### Finding the pressure that gives TiNbSiC (R3m) the wanted mean nearest-neighbour distance

So, for TiNbSiC (R3m), we're looking for the pressure where the mean nearest-neighbour distance comes out at 2.2711 Å, within 0.0020 Å. Each run is a SevenNet-l3i5 calculation in SevenNet. Our options for the calculation are 0, 2.5, 5 and 10 GPa. Any answer has to be one of these.

At 0 GPa, the first calculation comes out at 2.2908 Å. So far the result is too high. We know that pressure usually brings the atoms closer together. That points us to 2.5 GPa, which comes out at 2.2810 Å. Drawing a straight line through these two points, the target falls at roughly 5.0 GPa. We go to 5 GPa, the closest setting we can use, and get 2.2719 Å. So we are within the tolerance of the target and can stop here.